## A target density among crystals that contain niobium

Among 14 crystals that contain niobium, one with a density of 13.494 g/cm³, within 0.300 g/cm³, is wanted. Calculations with PET-MAD-S 1.6 in UPET 0.3.1 treat one candidate at a time.

The mean atomic mass of every candidate is already known. The table lists it.

| candidate | mean atomic mass (u) |
|---|---|
| Ta5NbC6 (P-3m1) | 89 |
| HfNb2N3 (P-3m1) | 68 |
| TaNbSbAs (Cm) | 118 |
| NbPtMo2 (P4_2/mmc) | 120 |
| Nb2VN3 (Pmn2_1) | 46 |
| NbVCN (P3m1) | 42 |
| TaNb2CN2 (P-6m2) | 68 |
| NbW (CsCl type) | 138 |
| NbP (zinc blende) | 62 |
| HfNbSiC (R3m) | 78 |
| Nb2GaC (P6_3/mmc) | 67 |
| NbVSiGe (Pmmm) | 61 |
| Ta5NbN6 (P-62m) | 90 |
| Nb2CN (Amm2) | 53 |

The choice is guided by a trend seen in earlier results for crystals that contain niobium. In these, the density is mostly higher where the mean atomic mass is higher.

We begin with NbVSiGe, which gives 6.707 g/cm³. The result falls short of the target. We therefore turn to NbPtMo2, whose mean atomic mass of 120 u is higher. Its value is 12.386 g/cm³. By a linear estimate from the last two results, the target corresponds to a mean atomic mass near 132 u. The closest remaining candidate is NbW (138 u), which yields 13.488 g/cm³. The result falls within the tolerance around the target. This crystal is therefore the one looked for, found after three runs.